The search is for a crystal among 12 crystals of space group Cm that contain carbon whose maximum zone-centre phonon frequency without LO shift is 670 cm⁻¹, within 20 cm⁻¹. Candidates are calculated one at a time with PET-OMat-S in UPET. Below, each candidate is listed with its mean atomic mass, which is already known.

```json
[
  {"candidate": "TiNb5C5", "mean atomic mass (u)": 52},
  {"candidate": "Si6Ge3C", "mean atomic mass (u)": 40},
  {"candidate": "Sc3CoBC3", "mean atomic mass (u)": 30},
  {"candidate": "Si5Ge4C5", "mean atomic mass (u)": 35},
  {"candidate": "ZrNb3C2", "mean atomic mass (u)": 66},
  {"candidate": "Si2SnC5", "mean atomic mass (u)": 29},
  {"candidate": "SiSnC", "mean atomic mass (u)": 53},
  {"candidate": "Mo3Si3C5", "mean atomic mass (u)": 39},
  {"candidate": "Si10GeC", "mean atomic mass (u)": 30},
  {"candidate": "SiGe2C3", "mean atomic mass (u)": 35},
  {"candidate": "Si8Ge5C3", "mean atomic mass (u)": 39},
  {"candidate": "WMo2C3", "mean atomic mass (u)": 69}
]
```

The choice of candidates rests on earlier results for crystals of space group Cm that contain carbon: in these, a higher mean atomic mass usually comes with a lower maximum zone-centre phonon frequency without LO shift.

Mo3Si3C5 is taken first, with a result of 826 cm⁻¹. This is too high, so a crystal with a higher mean atomic mass comes next: TiNb5C5, with a mean atomic mass of 52 u. It gives 663 cm⁻¹. It is thus the crystal that was looked for.